The question here is at which uniaxial strain along z the volume per atom of TaS2 (CdI2 type) reaches 17.01 Å³, within 0.03 Å³. I answer it with calculations using PBEsol in the unnamed plane-wave code. For reference, the settings that can be run are -2.63, -1.88, 0 and +1.29 %. Values in between cannot be computed directly.

First run: at +1.29 %, the value is 17.55 Å³. The value so far is too high. Since stretching a crystal usually gives it more volume, the next run moves to -1.88 %, which gives 17.00 Å³. With this result inside the tolerance, the search is complete after two runs. Between the runs, an interpolation puts the exact value of 17.01 Å³ at about -1.822 %.